Our task is to locate the strain along [010] under uniaxial stress that brings the minimum direct gap of Si2CO6 (C2) to 9.69 eV, within 0.01 eV, by means of G0W0@PBE calculations in VASP 6.6.1. All structures entered the calculations in the form obtained from an earlier relaxation with LDA. Calculations are available only at the following settings: -2.4, -1.2, 0, +1.2 and +2.4 %.

Starting at -1.2 %, we obtain 9.64 eV. Because the value is too low and its dependence on the setting is not yet known, a second run follows at -2.4 %. It gives 9.69 eV. This value is close enough to 9.69 eV, and the search is complete after two runs.